Goal: find among 9 films with (001) faces that contain oxygen a crystal whose band gap is 1.5 eV, within 0.1 eV. Each candidate was calculated separately with r2SCAN in VASP.

Earlier calculations had given the mean nearest-neighbour distance for every candidate, as shown in the following table.

| candidate | crystal structure | film | mean nearest-neighbour distance (Å) |
|---|---|---|---|
| CaTiO3(001) | Pnma | 10.7 Å | 1.9590 |
| BeO(001) | P4_2/mnm | 5.4 Å | 1.5511 |
| LaNbO4(001) | I4_1/a | 8.8 Å | 1.9546 |
| In2O3(001) | C2/m | 6.6 Å | 2.1492 |
| SrZrO3(001) | Pnma | 5.8 Å | 2.0888 |
| Al4GeO8(001) | C2/m | 15.1 Å | 1.7830 |
| ZrTiO4(001) | P2_1 | 15.4 Å | 1.9769 |
| YVO4(001) | I4_1/a | 5.6 Å | 1.8048 |
| CdO(001) | rock salt | 7.1 Å | 2.3548 |

Earlier results for films with (001) faces that contain oxygen showed that those with a larger mean nearest-neighbour distance mostly have a smaller band gap. This guided the choice of candidates. First calculated was YVO4(001), with a band gap of 3.5 eV. Too high. The next candidate, SrZrO3(001), had a larger mean nearest-neighbour distance of 2.0888 Å and came out at 3.9 eV. For SrZrO3(001), the value moved away from the target, which showed that the mean nearest-neighbour distance was not the only factor. We carried on with the search. Since the result was too high, we chose CdO(001), with a larger mean nearest-neighbour distance (2.3548 Å). Its result was 0.3 eV. Too low. The next candidate, In2O3(001), had a smaller mean nearest-neighbour distance of 2.1492 Å and came out at 1.4 eV. So this was the crystal in question, found after four runs.